Search over biaxial strain in its plane for a wanted electron affinity of ZnSnBr6 (single layer)

The electron affinity of ZnSnBr6 (single layer) is to reach 5.151 eV within 0.010 eV. The biaxial strain in its plane needed is found by calculations with RPBE+D3 in VASP. Only the settings 0, +1, +2 and +4 % are available for runs.

First run at 0 % gives 5.045 eV. The first run used the extreme setting, and its value was too low, so only settings on one side remain. Next is +1 %, giving 5.094 eV. The last two runs, joined by a straight line, put the target near +2.2 %. At +2 %, the closest setting available: 5.145 eV. The search is complete after three runs, as this result lies within tolerance.